**Finding the biaxial strain in the (0001) plane that gives Si6Ge5C (P3m1) a wanted volume per atom**

At which biaxial strain in the (0001) plane does the volume per atom of Si6Ge5C (P3m1) reach 19.26 Å³, within 0.09 Å³? To answer this, calculations with PET-MAD-S 1.6 in UPET are run at several settings. Runs can be made at -3, -1.5, 0, +1.5 and +3 %, but not at values in between or beyond these.

A first calculation at 0 % returns 19.44 Å³.

The result up to this point is too high. It is known that stretching a crystal usually gives it more volume, so the setting has to be shifted accordingly, and with -1.5 % the calculation gives 18.97 Å³. Between the neighbouring settings -1.5 % and 0 % the result passes the target of 19.26 Å³, but neither of them lands within the tolerance. The search therefore stops here, with 0 % as the closest setting at 19.44 Å³. Drawing a straight line between the two results, one would expect to hit the target at about -0.6 %.